Strain along [0001] under uniaxial stress required for a target density in ZrHfN2 (P-6m2)

Task: find the strain along [0001] under uniaxial stress at which the density of ZrHfN2 (P-6m2) reaches 10.887 g/cm³, within 0.010 g/cm³. Calculations with PBEsol in VASP answer this. Only the following settings are available for runs: -3, -2, -1 and 0 %.

A first calculation at 0 % yields 10.685 g/cm³.

The current value is too low, and stretching a crystal usually lowers its density. The search therefore moves to -1 %. The result there is 10.750 g/cm³.

A straight-line estimate gives about -3.1 %. The nearest setting, -3 %, yields 10.883 g/cm³.

The target is met within the tolerance, which ends the search.